At which biaxial strain in its plane does the mean nearest-neighbour distance of CoCl2 (single layer) reach 2.451 Å, within 0.002 Å? Calculations with PBE in Quantum ESPRESSO answer this. Values are available at 0, +1.2, +2.4 and +3.6 %. Other settings have no entries.

First run: at 0 %, 2.437 Å. Because stretching a crystal usually moves its atoms apart, a value that is too low calls for a move to +2.4 %. The run with +2.4 % gives 2.458 Å. A straight line through the last two runs reaches the target at about +1.6 %. The nearest available setting is +1.2 %. It gives 2.447 Å. There is no setting within the tolerance. The target, 2.451 Å, lies between the results for +1.2 % and +2.4 %. No other setting falls between these two. Of the two, +1.2 % is closer, with 2.447 Å. A linear estimate for the target is about +1.6 %.